10 crystals that contain manganese are candidates. Target maximum atomic spin moment: 3.3 μB, within 0.1 μB. Each is calculated in turn with PW91 in SIESTA. The input structures are PBE relaxed structures. Density of states near the Fermi level for each candidate, from earlier calculations:

```
candidate	structure	DOS within 0.2 eV of the Fermi level (states/eV per atom)
MnAlAu2	Heusler	0.40
Mn2NiAg	P4/mmm	0.61
ZrMnInAu	P4mm	0.73
MnFeSb2O6	R3	0.26
La2MnCoSi2	P-4m2	0.90
MnFeBi2O6	P4/mmm	0.40
TaMn	Cmmm	0.99
MnFeNi2	Pmmm	0.77
MnAlNiSn	F-43m	0.62
MnFePd2	Pmmm	0.80
```

The choice is guided by earlier results for crystals that contain manganese: where the density of states near the Fermi level is higher, the maximum atomic spin moment is mostly smaller.

Start with Mn2NiAg. Its maximum atomic spin moment is 3.9 μB.

This is too high, so a crystal with a higher density of states near the Fermi level is taken next: ZrMnInAu, whose density of states near the Fermi level is 0.73 states/eV per atom. It gives 3.2 μB.

It is within tolerance, so this is the crystal sought.